Finding the share of As replaced by Sb that gives BAs (zinc blende) a chosen transverse speed of sound

The question is which share of As replaced by Sb brings the transverse speed of sound of BAs (zinc blende) to 3.968 km/s, within 0.060 km/s. Calculations with PET-OMAD-S in UPET answer it. The set of possible settings is limited to 0, 33.3, 66.7, 83.3 and 100 %.

Starting at 66.7 % yields 3.576 km/s. This undershoots the target. A second setting, 83.3 %, tests the direction. The result is 3.433 km/s. A straight line through the last two runs reaches the target near 21 %. The nearest available setting is 33.3 %. It gives 3.997 km/s. This meets the target of 3.968 km/s within the tolerance. The search stops after three runs.